## Setting the volume per atom of NaLiNb2O6 (R3) through the strain along [0001] under uniaxial stress

Which strain along [0001] under uniaxial stress brings the volume per atom of NaLiNb2O6 (R3) to 11.14 Å³? We accept anything within 0.01 Å³. To find out, we run PET-OMAD-S+D3(BJ) in UPET. The catch is that runs exist for -2, -1, 0, +1 and +2 % and for nothing in between.

At 0 %, the first run gives 11.08 Å³. The value came out too low. What we know is that stretching a crystal usually gives it more volume. So +1 % is the sensible next step. It gives 11.14 Å³. That is close enough to the target. The search took two runs.